# Strain along [100] under uniaxial stress as a control on the volume per atom of In8CuAg3 (C222)

The question here concerns In8CuAg3 (C222): for what strain along [100] under uniaxial stress is its volume per atom equal to 21.63 Å³, within 0.01 Å³? I address it with r2SCAN, as implemented in VASP. The available data are limited to the settings -2.4, -1.6, -0.8 and 0 %.

I started the search at -0.8 %, where the value comes out as 21.65 Å³. It is known that stretching a crystal usually gives it more volume. With the current value too high, this points me towards -1.6 %, where the result is 21.62 Å³.

This meets the target of 21.63 Å³ within the tolerance, which concludes the search. An interpolation between the runs puts the setting for exactly 21.63 Å³ at roughly -1.333 %.